At what pressure does the mean nearest-neighbour distance of CsK2Sb (Heusler) come to 3.585 Å, within 0.010 Å? To find out, we ran PBEsol calculations in ABINIT 10.8.3 at several settings. Only the settings 0, 1.5, 3, 4.5 and 6 GPa are available for runs, so the search is limited to these.

The search begins at 0 GPa, where the value is 3.698 Å. Our current value is too high. Physics points the way here: pressure usually brings the atoms closer together. Following that, we moved to 3 GPa and obtained 3.516 Å.

Drawing a straight line through the last two results puts the target near 1.9 GPa, so we run at 1.5 GPa, the closest setting available, and get 3.592 Å. This meets the tolerance, and the search is finished.

For reference, all of these runs are collected here in the order in which they were made.

| pressure (GPa) | mean nearest-neighbour distance (Å) |
|---|---|
| 0 | 3.698 |
| 3 | 3.516 |
| 1.5 | 3.592 |